Target: a mean nearest-neighbour distance of 2.1144 Å ± 0.0010 Å for Sr2TiMoO6 (I4/m). Setting varied: strain along [100] under uniaxial stress. Method: PBE in VASP. Runs are available only at -4.5, -3, -1.5 and 0 %.

A first calculation at 0 % yields 2.1419 Å. Because stretching a crystal usually moves its atoms apart, a value that is too high calls for a move toward -3 %. That run gives 2.1229 Å. From the last two runs, a straight line places the target at roughly -4.3 %, so the nearest available setting, -4.5 %, is run next and gives 2.1141 Å. The value falls inside the tolerance, and the search ends here.